The aim is to find the biaxial strain in the (001) plane at which YScSi2O7 (C2) has a minimum direct gap of 6.06 eV, to within 0.02 eV. The runs use HSE03 in the unnamed plane-wave code. Structural relaxation was done beforehand, with r2SCAN. The settings available for the runs are 0, +1.2, +2.4 and +3.6 %, and no others.

First setting: 0 %. Result: 6.51 eV.

The value from the first run, made at the extreme setting, is too high. With only one direction left, we take +1.2 % next. The result is 6.37 eV.

Following a straight line through the two latest results, the target should lie near +3.9 %. The run at +3.6 %, the nearest setting, gives 6.06 eV.

This meets the target of 6.06 eV within the tolerance. The search is complete.